The aim here is to find the strain along [010] under uniaxial stress that gives HfTi2SiO8 (Pm) a density of 5.84 g/cm³, within 0.01 g/cm³. I ran the calculations with r2SCAN in VASP. The settings are limited to -1.5, 0, +1.5 and +3 %, so any run has to use one of them.

I began with a run at 0 % and got 5.80 g/cm³. At this point the result was too low. It is known that stretching a crystal usually lowers its density, and that told me which side to search on. The next setting was -1.5 %, with a result of 5.84 g/cm³. Since this lies within the tolerance, no further runs were needed. The search took two runs in total.